A target density among crystals of space group P3m1 that contain sulfur

Which of 17 crystals of space group P3m1 that contain sulfur has a density of 4.954 g/cm³, within 0.100 g/cm³? The density is calculated for one candidate at a time with r2SCAN+rVV10 in VASP.

The following table shows each candidate with its known mean atomic mass.

| candidate | mean atomic mass (u) |
|---|---|
| Al4Se3S | 47 |
| Sn2SeS3 | 69 |
| Sn2Se3S | 84 |
| MgCdHgS3 | 72 |
| TaMoTeS3 | 83 |
| Hf2TaSe4S2 | 102 |
| NbWSeS3 | 75 |
| NbReTe3S | 116 |
| TaWSe3S | 106 |
| InGe2SbS5 | 60 |
| GaIn3Se2S2 | 80 |
| W2Mo2Se7S | 95 |
| Zr2TeS3 | 68 |
| WMoTe2S2 | 100 |
| NbMoSe3S | 76 |
| Mo2Te2SeS | 93 |
| In4Se3S | 91 |

The choice is guided by earlier results for crystals of space group P3m1 that contain sulfur. In these, the crystals with a higher mean atomic mass mostly also have a higher density.

We start with In4Se3S, which gives 5.247 g/cm³. The value exceeds the target, so a crystal with a lower mean atomic mass comes next. For Sn2Se3S, with 84 u, the result is 5.754 g/cm³. For Sn2Se3S, the value went the wrong way, contrary to the rule of thumb. This shows that the mean atomic mass is not the only factor. We continue. To lower the result, we choose a lower mean atomic mass. The candidate NbWSeS3 (75 u) gives 6.417 g/cm³. Here the rule of thumb fails. The result for NbWSeS3 moved away from the target, so the mean atomic mass is not the whole story. We keep searching. To lower the result, we choose a lower mean atomic mass. The candidate InGe2SbS5 (60 u) gives 4.529 g/cm³. Linear estimate from the last two results: mean atomic mass about 63 u. The nearest remaining candidate, Zr2TeS3 at 68 u, gives 4.552 g/cm³. The result is below the target. The next choice is a crystal with a higher mean atomic mass: MgCdHgS3, at 72 u. It gives 4.912 g/cm³. MgCdHgS3 meets the target with 4.912 g/cm³. The search took six runs.